The task is to find, among 13 films that contain zinc, a crystal whose electron affinity is 2.83 eV. A deviation of 0.05 eV is allowed. The calculations use HSE06@PBE in GPAW, one crystal after another. The atomic positions and cells had already been relaxed with r2SCAN. The table lists the band gap for each candidate. These values come from earlier calculations.

```
candidate         crystal structure    film  band gap (eV)
Zn4TeSe2S(100)                I-42m  14.2 Å            1.4
Zn2TeS(11-20)                   R3m   6.1 Å            2.7
CaZn2P2(10-11)                P-3m1   6.1 Å            1.8
ZnIn2Se4(101)                 I-42m  15.3 Å            1.8
ZnCdHgTe3(100)                 Imm2   4.5 Å            2.3
ZnCdSeS(010)                 Pmc2_1  21.1 Å            2.1
Zn2BeSeS2(11-20)               P3m1   7.5 Å            3.7
Zn5HgTe6(010)                    Cm   6.5 Å            2.2
ZnTe(10-10)                  P6_3mc   3.7 Å            2.8
Zn2SnO4(010)                   Pbam   4.9 Å            3.4
Zn2CdSeS2(11-20)               P3m1   5.9 Å            3.0
Na4ZnCdS4(001)                 I222  21.8 Å            3.1
Zn2BeS3(11-20)                 P3m1   7.3 Å            4.2
```

Among films that contain zinc, a larger band gap mostly goes with a smaller electron affinity. This is known from earlier results, and it guides our choice.

For CaZn2P2(10-11), the first candidate, we get 3.58 eV. The value exceeds the target. Next is ZnTe(10-10), with a larger band gap, namely 2.8 eV. The calculation gives 3.22 eV. A linear estimate from the last two results gives a band gap of about 3.9 eV. Among the crystals left, Zn2BeSeS2(11-20) is nearest, at 3.7 eV. There we get 2.94 eV. Draw a straight line through the last two points. It meets the target near a band gap of 4.1 eV. The closest remaining candidate is Zn2BeS3(11-20) (4.2 eV). The result is 2.84 eV. So this is the crystal we wanted. The search took four runs.